The task is to find, among 13 crystals that contain barium, a crystal whose mean nearest-neighbour distance is 3.141 Å to within 0.040 Å. Each candidate is calculated separately using the unnamed plane-wave code with r2SCAN. The mean atomic mass of each candidate is already known and is listed below.

```
candidate	structure	mean atomic mass (u)
BaSb2	P2_1/m	127
BaZrHfPbO6	Pmmm	71
BaSrHf2O6	Cmmm	68
Ba3SrH6Se12N2	P-6	62
BaSrZrTiO6	P4_2/mmc	46
BaTe	rock salt	132
BaNa2CdSb2	Pmc2_1	90
Ba3ZrTi2O9	Amm2	50
Ba2NaOsO6	Fm-3m	58
Ba2LaSbO6	Fm-3m	63
KBaTa2O6	Fm-3m	63
BaPt4Si4	I4/m	114
BaSrZn2O4	Amm2	52
```

Among crystals that contain barium, earlier results show that a higher mean atomic mass mostly goes with a larger mean nearest-neighbour distance. I let this guide which candidate to try.

The first calculation, for Ba3SrH6Se12N2, gives 1.907 Å. The value is too low. So the next pick is BaTe, whose mean atomic mass is higher, at 132 u. It gives 3.532 Å. From a linear estimate over the last two runs, the mean atomic mass should be about 115 u. The closest remaining candidate is BaPt4Si4 at 114 u, which gives 2.496 Å. Drawing a straight line through the two latest results suggests a mean atomic mass of roughly 125 u. The closest remaining crystal is BaSb2, at 127 u, which yields 3.126 Å. This crystal is the one that matches the target of 3.141 Å, so the search is complete.